At which strain along [0001] under uniaxial stress does the volume per atom of Sn2PbSe3 (P-3m1) come to 28.28 Å³, within 0.03 Å³? Calculations with SevenNet-l3i5 in SevenNet 0.13.0 are used to answer this. The available settings are limited to -4.5, -3, -1.5 and 0 %.

The first run, at 0 %, gives 28.59 Å³. So far the result is too high. It is known that stretching a crystal usually gives it more volume. This points to -1.5 % as the next setting, and it gives 28.48 Å³.

Fitting a straight line to the last two results puts the target near -4.2 %. The run is made at -4.5 %, the nearest available setting, giving 28.23 Å³. The target lies between the results at -4.5 % and -1.5 %, so the next run is at -3 %. It gives 28.36 Å³. No setting meets the target. -4.5 % and -3 % are neighbouring settings whose results bracket 28.28 Å³, but neither lies within the tolerance. The closer one is -4.5 %, with 28.23 Å³. A straight line between the two results reaches 28.28 Å³ at about -3.9 %.